# Searching crystals of space group R-3m for a target density

The search covers 10 crystals of space group R-3m. The goal is a density of 7.21 g/cm³ within 0.10 g/cm³, calculated for each candidate in turn with rev-vdW-DF2 in VASP 6.6.1. Here is the known mean atomic mass of each candidate.

| candidate | mean atomic mass (u) |
|---|---|
| CdBr2 | 90.74 |
| Bi2Sb2Se3 | 128.34 |
| Sn4P3 | 81.11 |
| LaCl | 87.18 |
| HfSe2 | 112.14 |
| HfGeCl6 | 57.98 |
| YCl | 62.18 |
| GeSb2S4 | 63.48 |
| PdBrCl | 73.92 |
| MnBi2Te4 | 140.47 |

Earlier results for crystals of space group R-3m show that a higher mean atomic mass mostly goes with a higher density. We use this to choose the next candidate.

Sn4P3 comes first, with a density of 5.72 g/cm³. To raise the value, you take HfSe2, with a higher mean atomic mass (112.14 u), and obtain 7.28 g/cm³. The value is close enough to 7.21 g/cm³, so this crystal is the answer.